**Search of crystals that contain nickel for a crystal of given density**

Which of 15 crystals that contain nickel has a density of 6.101 g/cm³, within 0.200 g/cm³? I calculate the density one candidate at a time with PBEsol in VASP. Known values of the mean atomic mass for the candidates:

```json
[
  {"candidate": "In2NiCu2Ag3", "structure": "Amm2", "mean atomic mass (u)": 92},
  {"candidate": "NiBiO3", "structure": "P4mm", "mean atomic mass (u)": 63},
  {"candidate": "NiAg5Sn2", "structure": "Pmm2", "mean atomic mass (u)": 104},
  {"candidate": "InNi3", "structure": "Cu3Au type", "mean atomic mass (u)": 73},
  {"candidate": "LaNi2Sn2", "structure": "I4/mmm", "mean atomic mass (u)": 99},
  {"candidate": "NiPd3Pt2Si3", "structure": "Pm", "mean atomic mass (u)": 95},
  {"candidate": "Fe3Co2Ni", "structure": "Cmmm", "mean atomic mass (u)": 57},
  {"candidate": "Al6CoNiRu", "structure": "P3m1", "mean atomic mass (u)": 42},
  {"candidate": "GdNiSi", "structure": "P4/nmm", "mean atomic mass (u)": 81},
  {"candidate": "CoNi3W8", "structure": "Pm-3m", "mean atomic mass (u)": 142},
  {"candidate": "NiPdSe4", "structure": "P2/m", "mean atomic mass (u)": 80},
  {"candidate": "NiBiO3", "structure": "R-3c", "mean atomic mass (u)": 63},
  {"candidate": "Ni6PtSn", "structure": "P4/mmm", "mean atomic mass (u)": 83},
  {"candidate": "CoNiSi2", "structure": "Pmn2_1", "mean atomic mass (u)": 43},
  {"candidate": "Co2NiRuSi8", "structure": "I4/mmm", "mean atomic mass (u)": 42}
]
```

Among crystals that contain nickel, a higher mean atomic mass has mostly gone with a higher density in earlier results. This guides which candidate I try next.

My first run is for CoNi3W8. The density is 15.161 g/cm³. The result is above the target. Next is CoNiSi2, whose mean atomic mass is lower at 43 u. It gives 6.226 g/cm³. This is the crystal I was looking for, so the search ends here.